At what strain along [1-100] under uniaxial stress does the density of BN (P-6m2) equal 2.34 g/cm³ to within 0.01 g/cm³? This is determined by r2SCAN+rVV10 calculations in the unnamed code. Runs can be performed at -4.5, -3, -1.5 and 0 %, and at no other setting.

Run 1: at -4.5 %, result 2.43 g/cm³. The setting -3 % is chosen next, since the value so far is too high and stretching a crystal usually lowers its density. The calculation at -3 % gives 2.40 g/cm³. A straight line through the last two runs reaches the target at about 0.0 %. The nearest available setting is 0 %, which gives 2.34 g/cm³. The result lies within the tolerance, so the search ends here.

The runs are summarized in the following table, in chronological order.

```
strain (%)	density (g/cm³)
-4.5	2.43
-3	2.40
0	2.34
```